## Which biaxial strain in the (001) plane brings TaNb2CoRu8 (Cm) to the desired volume per atom

At which biaxial strain in the (001) plane does the volume per atom of TaNb2CoRu8 (Cm) reach 14.64 Å³, within 0.01 Å³? To answer this I ran calculations with MACE-MPA-0 in MACE. Only the settings -1.5, -1, -0.5 and 0 % can be run, and no values in between.

At -1 %, the first calculation gave 14.55 Å³. It is known that stretching a crystal usually gives it more volume. As the value was too low, the next run used 0 %, and the result was 14.73 Å³. A linear estimate from the last two runs places the target at about -0.50 %. I ran the nearest available setting, -0.5 %, and obtained 14.64 Å³. As this is within the tolerance, no further runs were needed. The search took three runs in total.